For Al3GaSb4 (P-43m), a mean nearest-neighbour distance of 2.6712 Å is targeted, with a tolerance of 0.0020 Å. The biaxial strain in the (001) plane is varied, and each setting is calculated with PBEsol in VASP. Only the settings -2, -1, 0, +1 and +2 % are accessible in the calculations.

At 0 %, the result is 2.6612 Å. It is known that stretching a crystal usually moves its atoms apart. With the current value too low, this fixes the side on which the next setting lies. The run at +1 % gave 2.6704 Å. The run at +1 % gives 2.6704 Å, which meets the target. In total, two runs were needed.